Among 11 films that contain sodium, which one has an ionisation energy of 7.25 eV to within 0.20 eV? I find out by calculating candidates one by one with HSE06@PBE, in GPAW 26.7.0. The structures used here had been relaxed beforehand with PBEsol, not with the method of the calculations themselves. From earlier calculations, the candidates have the band gaps shown here.

```
candidate       crystal structure                     film  band gap (eV)
K2Na4S3(111)                    –   11 Å, K at the surface          2.234
Na5Br2Cl3(100)               C2/m                   13.6 Å          5.633
Na3Li2Cl5(001)                  –  14 Å, Li at the surface          6.261
NaLiS2(010)                  C2/m                    6.9 Å          2.005
NaSnN(11-20)               P6_3mc                    5.0 Å          1.373
Na4HgP2(11-20)               R-3m                    7.5 Å          1.122
KNa2SbS4(001)               I-42m                   11.7 Å          3.324
BaNaP(10-10)                P-62m                    6.8 Å          1.086
Na3PS3O(001)                    –   14 Å, O at the surface          3.346
Na2SO4(010)                  Fddd                   12.2 Å          6.134
K3Na2Cl5(010)                Immm                   12.1 Å          6.249
```

Among films that contain sodium, a larger band gap has mostly gone with a higher ionisation energy in earlier results. I let this guide which candidate to try. For KNa2SbS4(001), the first candidate, the result is 6.86 eV. The result stays under the target, so the next candidate should have a larger band gap. For Na3PS3O(001), with 3.346 eV, I get 5.60 eV. This goes against the rule: Na3PS3O(001) lies further from the target than before. So band gap alone does not settle the matter, and I continue. Since the result lies below the target, I choose a candidate with a larger band gap. It is Na5Br2Cl3(100) (5.633 eV), and the result is 7.32 eV. So this is the crystal the search was meant to find.